At which biaxial strain in the (001) plane does the mean nearest-neighbour distance of ZrTi2N3 (Immm) come to 2.109 Å, within 0.002 Å? This is answered with MACE-MPA-0 in MACE. The calculations cover only the settings -3, -2, -1 and 0 %.

At -1 %, the first run gives 2.132 Å. The next run uses -2 % and gives 2.120 Å. This choice follows from the last result, which was too high, and from the fact that stretching a crystal usually moves its atoms apart. A straight line through the last two runs reaches the target at about -2.9 %. The nearest setting available is -3 %. It gives 2.110 Å. The search ends here. At -3 %, the value is 2.110 Å, within the tolerance. It took three runs.